## Which of the crystals of space group R-3m has the wanted volume per atom

We search 12 crystals of space group R-3m for a volume per atom of 14.321 Å³, with a tolerance of 0.300 Å³. Candidates are calculated one by one using PBEsol in GPAW.

The mean atomic mass of every candidate is already known and is listed below.

\begin{tabular}{lr}
\hline
candidate & mean atomic mass (u) \\
\hline
KScO2 & 29.01 \\
CuMo & 79.75 \\
VSiO2 & 27.76 \\
In2Fe4Co & 73.14 \\
Ag2Sb & 112.50 \\
CsPt2Te3 & 150.98 \\
KAsF6 & 28.50 \\
NaN3 & 16.25 \\
Zn2SeS & 60.45 \\
AgSn & 113.29 \\
Sc2C & 33.97 \\
MnTl4SnF12 & 67.73 \\
\hline
\end{tabular}

Earlier results for crystals of space group R-3m show that those with a higher mean atomic mass mostly have a larger volume per atom. This guides the choice of the next candidate.

1. Starting with VSiO2, we get 9.627 Å³.
2. The result falls short of the target. We pick a crystal with a higher mean atomic mass, Zn2SeS at 60.45 u, and obtain 17.015 Å³.
3. Drawing a straight line through the last two results gives a mean atomic mass of about 48.53 u for the target. Next, then, is Sc2C (33.97 u), with 17.239 Å³.
4. Sc2C went the wrong way relative to the target. The mean atomic mass does not tell the whole story, so the search continues. We need a lower value and therefore a lower mean atomic mass. The next candidate, KAsF6 (28.50 u), yields 14.519 Å³.

The result matches the target of 14.321 Å³, so this is the crystal sought. The search ends after four runs.